# Crystals of space group P3m1: search for a prescribed volume per atom

This section describes a search among 13 crystals of space group P3m1 for one whose volume per atom equals 12.15 Å³, within 0.50 Å³. Each candidate is calculated individually with PBEsol in GPAW 26.7.0.

The known values of mean atomic mass for the candidates are given below.

| candidate | mean atomic mass (u) |
|---|---|
| TaNbSi2C4 | 47.3 |
| In2PN | 68.7 |
| TiRuCN | 43.7 |
| ZnSnO2 | 54.0 |
| NiTeSe | 88.4 |
| NiIrRu2 | 113.3 |
| Ga4SbAs3 | 78.2 |
| ZnSnN2 | 53.0 |
| Ba3SrTaNbO9 | 61.2 |
| LaYScTl9 | 176.0 |
| Zn2SeS | 60.4 |
| In6As3P2N | 82.5 |
| Cd6Te3Se2S | 103.9 |

Previous calculations on crystals of space group P3m1 show a tendency for the volume per atom to be larger when the mean atomic mass is higher. This tendency informs the choice of the next candidate. The search begins with Zn2SeS. Its volume per atom is calculated to be 20.77 Å³. The target has been exceeded, which calls for a lower mean atomic mass. The next candidate is TiRuCN, with 43.7 u, and the result is 9.74 Å³. From the last two results, a linear estimate indicates a mean atomic mass of approximately 47.3 u. The next candidate is therefore TaNbSi2C4 (47.3 u), with the result 12.18 Å³. With this result the search is complete after three runs. The crystal matches 12.15 Å³ within the tolerance.